The task is to locate the biaxial strain in the (001) plane for which the minimum direct gap of AlIn2BN4 (I-4) equals 1.38 eV, with a tolerance of 0.02 eV. All runs use PBEsol in VASP 6.6.1. Runs can be carried out at -2, -1, 0, +1 and +2 %, and at no other settings.

The first run, at 0 %, gives 1.49 eV. The value is too high. Since one run alone does not indicate the direction, a second calculation follows at -2 %, yielding 1.63 eV. From a straight line through the latest two points, the target is expected at about +1.6 %. The next run therefore uses +2 %, the closest available setting, and yields 1.29 eV. According to a linear estimate from the last two runs, the target lies at about +0.9 %. A run at the nearest available setting, +1 %, gives 1.38 eV. The result is close enough to the target value of 1.38 eV, so the search ends after four runs.